Which share of Zn replaced by Hg brings the Grüneisen parameter of ZnTe (zinc blende) to 0.728, within 0.010? The answer is sought with PBEsol in VASP 6.6.1. Calculations are available only at the following settings: 0, 25, 50, 75 and 100 %.

Starting at 100 %, the run gives 0.613. Starting at an extreme setting gave a value below the target. The remaining candidates therefore all lie on one side, and 50 % is tried next. The result is 0.789. The last two runs, joined by a straight line, point to about 67 %. The run at 75 %, the nearest setting, gives 0.722. This lies within the tolerance of the target, so the search ends after three runs.

For reference, the runs are repeated below in the sequence in which they were performed.

```
share replaced (%),Grüneisen parameter at 300 K
100,0.613
50,0.789
75,0.722
```